Which of 10 crystals that contain aluminium had a formation energy of −2.79 eV/atom, within 0.10 eV/atom? To find out, we calculated the formation energy of one candidate at a time, using MACE-MPA-0+D3(BJ) in MACE 0.3.16.

Earlier calculations had given us the mean nearest-neighbour distance for each candidate. The table below lists them.

| candidate | mean nearest-neighbour distance (Å) |
|---|---|
| YAl3O6 (R3) | 1.91 |
| Zn2AlGa3O8 (R-3m) | 1.96 |
| AlGaIn2Sb3As (Pm) | 2.62 |
| ZrAl2PbO6 (Imm2) | 1.98 |
| Al2Ga2SbAs3 (Cmm2) | 2.48 |
| Al3InO6 (Pc) | 1.90 |
| Al3Ga2InAs4P2 (P1) | 2.41 |
| AlGaIn2S6 (Cm) | 2.39 |
| Al4SbAsP2 (R3m) | 2.40 |
| Al8Te2Se3S3 (P3m1) | 2.45 |

We used a trend seen in earlier results for crystals that contain aluminium: those with a larger mean nearest-neighbour distance mostly had a higher formation energy. This guided which candidate we picked.

The search started with YAl3O6. The calculation gave −3.31 eV/atom.

Since the value was too low, the next candidate needed a larger mean nearest-neighbour distance. We took ZrAl2PbO6 (1.98 Å), which gave −2.82 eV/atom.

The value lay within the tolerance, so this crystal was the one, and the search was complete after two runs.